Sought is the strain along [001] under uniaxial stress at which YNbO4 (P2_1/c) has a transverse strain of -0.8 %, within 0.1 %. Calculations with PBE in VASP are used. Results can be obtained at -2.4, -1.2, +1.2 and +2.4 % and at no intermediate or additional settings.

The first run, at -2.4 %, gives 0.8 %. It is known that a crystal that is stretched in one direction usually shrinks across it. With the current value too high, -1.2 % was therefore chosen next, and 0.4 % was obtained. The linear estimate based on the last two runs is +2.4 %. Taking the nearest available setting, +2.4 %, yields -0.8 %. This is within the tolerance, and the search ends.